The question addressed is which of 11 crystals that contain boron has a shear modulus of 39.58 GPa, within 5.00 GPa. The shear modulus is calculated one candidate at a time with PET-OMAD-S in UPET.

The following table lists the volume per atom of the candidates, taken from earlier calculations.

<table>
<tr><th>candidate</th><th>structure</th><th>volume per atom (Å³)</th></tr>
<tr><td>In4B2AsP5</td><td>Cm</td><td>20.297</td></tr>
<tr><td>TiB12C2</td><td>R-3m</td><td>7.643</td></tr>
<tr><td>YScB4</td><td>Pmmm</td><td>10.867</td></tr>
<tr><td>Al2InBSb2As2</td><td>Amm2</td><td>24.213</td></tr>
<tr><td>HfAl3B8</td><td>P6/mmm</td><td>8.838</td></tr>
<tr><td>AlB3P4</td><td>P3m1</td><td>13.386</td></tr>
<tr><td>Re3WB8</td><td>Imm2</td><td>9.066</td></tr>
<tr><td>Al3Ga2BSb6</td><td>P3m1</td><td>26.969</td></tr>
<tr><td>InBSb2</td><td>P3m1</td><td>25.038</td></tr>
<tr><td>Al6Ga4InBSb12</td><td>Cm</td><td>28.174</td></tr>
<tr><td>B6Bi</td><td>R-3m</td><td>10.577</td></tr>
</table>

In choosing candidates, use is made of earlier results for crystals that contain boron, in which a lower shear modulus was mostly found where the volume per atom was larger. A first calculation was made for Al6Ga4InBSb12, giving 26.79 GPa. To bring the result up, a candidate with a smaller volume per atom is needed. The next calculation is for Al3Ga2BSb6, with a volume per atom of 26.969 Å³, and gives 28.88 GPa. The value is too low. The search moves to a smaller volume per atom. For InBSb2, with 25.038 Å³, the result is 21.70 GPa. The result for InBSb2 moved away from the target, against the rule of thumb, so the volume per atom is evidently not all that counts. The search was continued. Since the result was too low, Al2InBSb2As2 was chosen next for its smaller volume per atom of 24.213 Å³. A value of 30.51 GPa was obtained. The value is too low. The search moves to a smaller volume per atom. For In4B2AsP5, with 20.297 Å³, the result is 41.68 GPa. The target of 39.58 GPa is met by this crystal, so the search is ended here.